The lattice parameter c of CaN2 (I4/mmm) should come to 6.0219 Å, within 0.0030 Å. The question is which share of N replaced by C achieves this. Runs with r2SCAN in VASP are used to find out. Only 0, 6.25, 10 and 25 % can be used. Other settings are not available for runs.

At 10 %, the first calculation gives 5.9989 Å. That is too low. The direction is not yet known. A second run goes at 25 %. It gives 6.0207 Å. This lies within the tolerance. The search took two runs.